Which share of In replaced by Al gives GaInAs2 (P-4m2) the bulk modulus we want?

For GaInAs2 (P-4m2), which share of In replaced by Al gives a bulk modulus of 80 GPa, within 1 GPa? I find out by running MACE-MPA-0+D3(BJ) calculations in MACE. Runs are available at 0, 33.3, 66.7 and 100 % and at no other setting.

The first calculation is at 0 %. It gives 61 GPa. My first run already used a setting at one end of the range, and its value came out too low. That leaves only settings on one side, so I try 33.3 % next. It gives 65 GPa.

The direction is right but the step was not large enough. I continue to 66.7 % and obtain 73 GPa. I fit a straight line to the last two runs and read off about 96 %. The run at 100 %, the nearest available setting, gives 81 GPa. That is within the tolerance, which ends the search.